The question for GaAlN2 (P-4m2) is this: at which pressure does its mean nearest-neighbour distance come to 1.8837 Å, within 0.0020 Å? Calculations with PBEsol in VASP 6.6.1 will tell us. Here the choice is limited: a run can be performed at 0, 4, 8, 12 and 16 GPa, and at no other setting.

We begin at 0 GPa, where the calculation yields 1.9083 Å.

So far the result is too high. Physics tells us that pressure usually brings the atoms closer together, and following that hint we move to 8 GPa, where the value comes out at 1.8843 Å.

That falls within the tolerance, so no further runs are needed, and the search is complete after two runs.